# Which of the crystals that contain tin has the volume per atom we want

Among 13 crystals that contain tin, which one has a volume per atom of 18.1 Å³, within 0.5 Å³? We calculate the volume per atom one candidate at a time with PBE in the unnamed code. Each candidate's mean atomic mass is already available, as listed here:

```
candidate,mean atomic mass (u)
Ca2ZrSnO6 (I4/m),38.6
InAuSn (C2/m),143.5
Ni2CuSn (Heusler),74.9
Si2GeSn (P3m1),61.9
Ge3Sn (C2/m),84.1
ReSnS4 (Imma),72.2
NiCu2Sn (F-43m),76.1
CdSnPb4Te6 (P-3m1),152.1
Ga3Cu3Sn2 (P4mm),79.7
CoAgSnSb (Pmn2_1),101.8
HfSnO4 (Cmmm),60.2
SnSeS (Imma),76.6
MgCdSn2PbS5 (Amm2),74.2
```

We lean on earlier results for crystals that contain tin here, which show that those with a higher mean atomic mass mostly also have a larger volume per atom. The first candidate is InAuSn, with a volume per atom of 24.8 Å³. The value lies above the target. A crystal with a lower mean atomic mass should help, so CoAgSnSb (101.8 u) is next, giving 19.8 Å³. Drawing a straight line through the last two points, the target should sit near a mean atomic mass of 87.6 u. The closest remaining candidate is Ge3Sn, at 84.1 u, which gives 26.9 Å³. Contrary to the rule of thumb, Ge3Sn ends up further from the target. Clearly more than the mean atomic mass matters, but the search continues. We're above the target, so we pick Ca2ZrSnO6, whose mean atomic mass of 38.6 u is lower. That gives 13.2 Å³. Following a straight line through the last two results lands at a mean atomic mass near 54.9 u. HfSnO4, at 60.2 u, is the nearest remaining match, and it gives 12.7 Å³. That went the wrong way: HfSnO4 takes us further from the target, which shows the mean atomic mass alone doesn't decide it. We keep going. Since that is too low, Ga3Cu3Sn2, with a higher mean atomic mass of 79.7 u, is next. Result: 18.1 Å³. So the search stops here, since this crystal is the one we were after, found after six runs.